The question was at which biaxial strain in the (0001) plane the in-plane stress of W4Se5S3 (P3m1) reaches 4.86 GPa, within 0.50 GPa. I answered it with PBE+D3(BJ) calculations in VASP. For the setting itself, the options are limited to -2, -1, +1 and +2 %.

At -2 %, the first result was -5.59 GPa. With the current value too low, and given that more stretching needs more tensile stress, the sensible next step was -1 %. It produced -2.69 GPa. Going by a straight line through the last two points, about +1.6 % should hit the target. The nearest setting, +2 %, gave 4.79 GPa. With that, the target of 4.86 GPa is met within the tolerance, and the search is done.